Question: which of 12 crystals that contain arsenic has an effective hole mass of 0.256 mₑ, within 0.010 mₑ? The effective hole mass is calculated with revTPSS in VASP, one candidate at a time. The minimum direct gap of each candidate is known from earlier calculations and listed below.

| candidate | minimum direct gap (eV) |
|---|---|
| Mg3As2 (P-3m1) | 1.1 |
| Al3In2As3P2 (Imm2) | 1.4 |
| Al3B2As3P2 (Imm2) | 0.5 |
| Ga4InAs5 (I-4) | 0.4 |
| Ga2AsP (P-4m2) | 1.2 |
| Li2TaAsO6 (R-3) | 3.3 |
| Al3Ga2As3P2 (Imm2) | 1.4 |
| Sn3As4 (P-43m) | 0.8 |
| Al2InAsP2 (I-4m2) | 1.8 |
| GaAlAs2 (R3m) | 1.2 |
| Sr3SbAs (Pm-3m) | 0.3 |
| Al2Ga2InAs5 (Cm) | 1.0 |

In earlier results for crystals that contain arsenic, minimum direct gaps and effective hole masses mostly rise together. A larger minimum direct gap thus suggests a larger effective hole mass.

The search starts with Ga2AsP, which gives 0.157 mₑ. Since the value is too low, the next candidate has a larger minimum direct gap: Al3In2As3P2, with 1.4 eV. Result: 0.221 mₑ. The result is below the target. A larger minimum direct gap is needed, so Al2InAsP2 (1.8 eV) comes next and gives 0.260 mₑ. That is the crystal we were looking for, found after three runs.